Which of 14 single layers has an ionisation energy of 6.195 eV, within 0.100 eV? We calculate the ionisation energy for one candidate at a time, using PBEsol+D3 in GPAW. The relaxation of the structures was done beforehand, with r2SCAN+D3(BJ). Earlier calculations give the band gap for each candidate. They are listed in the table below.

```json
[
  {"candidate": "BiSbTeSe2", "band gap (eV)": 0.8},
  {"candidate": "InSe", "band gap (eV)": 1.5},
  {"candidate": "ZnGeCl6", "band gap (eV)": 2.6},
  {"candidate": "Sb4Te5Se", "band gap (eV)": 0.5},
  {"candidate": "AlHO2", "band gap (eV)": 5.0},
  {"candidate": "MgCl2", "band gap (eV)": 6.3},
  {"candidate": "Cd2I3Cl", "band gap (eV)": 2.4},
  {"candidate": "BiBrO", "band gap (eV)": 2.3},
  {"candidate": "PbI2", "band gap (eV)": 2.5},
  {"candidate": "As2Se3", "band gap (eV)": 0.6},
  {"candidate": "In2Te5", "band gap (eV)": 1.1},
  {"candidate": "Sn3TeSe8", "band gap (eV)": 0.5},
  {"candidate": "GaTe", "band gap (eV)": 1.5},
  {"candidate": "ZnPS3", "band gap (eV)": 2.2}
]
```

For single layers, earlier results show that the band gap and the ionisation energy mostly rise together. So a larger band gap points to a higher ionisation energy. I chose candidates with this in mind. The search begins with ZnGeCl6. Its ionisation energy is 7.448 eV. This is too high. So we pick a crystal with a smaller band gap: As2Se3, with 0.6 eV. It gives 5.069 eV. The value is too low, so the next crystal needs a larger band gap. We try Cd2I3Cl (2.4 eV) and get 6.264 eV. The value is close enough to 6.195 eV. This crystal is the answer.